Finding the biaxial strain in the (001) plane at which the density of CoNiSiGe (P2_1) is 7.503 g/cm³, within 0.010 g/cm³, took several PBE calculations in GPAW 26.7.0, which I describe below. The settings open to us are -2, -1, 0, +1 and +2 %, and no other values can be run.

To begin with I tried 0 %, which gave 7.570 g/cm³. Since the value was too high and stretching a crystal usually lowers its density, the sensible next step was +2 %. It gave 7.423 g/cm³.

A linear estimate from the last two runs gives roughly +0.9 %, and since +1 % is the nearest available setting, I ran that and obtained 7.499 g/cm³. Since this lies within the tolerance, the search was complete after three runs.

The runs I mentioned are gathered in the following table, in the same order as I ran them.

| strain (%) | density (g/cm³) |
|---|---|
| 0 | 7.570 |
| 2 | 7.423 |
| 1 | 7.499 |